Here's a search through 10 crystals of space group P-3m1 for a maximum atomic spin moment of 3.8 μB (tolerance 0.1 μB). Each maximum atomic spin moment is a PBE calculation in VASP, done one candidate at a time.

For each candidate, the mean nearest-neighbour distance is already available from earlier calculations:

| candidate | mean nearest-neighbour distance (Å) |
|---|---|
| La3Ti2AlO9 | 2.0851 |
| FeCo5 | 2.4826 |
| FePt5 | 2.7033 |
| Fe5Ni | 2.5252 |
| CoCu | 2.4669 |
| MnCdTe2 | 2.9576 |
| CaMn2Sb2 | 2.7622 |
| Al3Co2Ni | 2.4764 |
| Ba2ZrVS6 | 2.6112 |
| Hf2TiCrN4 | 2.1936 |

What helps here is that, in earlier results for crystals of space group P-3m1, a larger mean nearest-neighbour distance has mostly come with a larger maximum atomic spin moment. So the mean nearest-neighbour distance can guide which one to check. The first candidate is CoCu, and its maximum atomic spin moment comes out at 1.6 μB. Too low. Moving to a larger mean nearest-neighbour distance, the next candidate is CaMn2Sb2 (2.7622 Å), which gives 3.8 μB. This one meets the target of 3.8 μB, so the search ends here after two runs.